Which biaxial strain in the (110) plane brings the volume per atom of AlCu3 (Fm-3m) to 11.99 Å³? We accept results within 0.03 Å³. Each run is done with VASP 6.6.1 at the r2SCAN level. Only the settings -1.5, -0.75, 0, +0.75 and +1.5 % are available for runs.

We start at 0 %. The result is 12.10 Å³. The search stands at a value that is too high. It is known that stretching a crystal usually gives it more volume. Following that, the next setting is -0.75 %. It gives 11.97 Å³. That is within the tolerance of the target. The search ends here. An interpolation between runs places the exact value of 11.99 Å³ at about -0.635 %.